The aim is to find the pressure at which the volume per atom of BaMnAsP (I4/mmm) reaches 21.74 Å³, to within 0.03 Å³. Calculations with MACE-MPA-0 in MACE 0.3.16 are used for this. Only the following settings can be calculated: 0, 0.5, 1 and 2 GPa.

Starting at 0 GPa gives 21.81 Å³.

So far the value is too high. It is known that pressure lowers the volume per atom. Accordingly, 0.5 GPa is tried next and gives 21.68 Å³.

Between 0 GPa and 0.5 GPa the result crosses 21.74 Å³, but no available setting gets close enough. The nearer of the two is 0.5 GPa (21.68 Å³). A straight-line estimate places the target at about 0.27 GPa.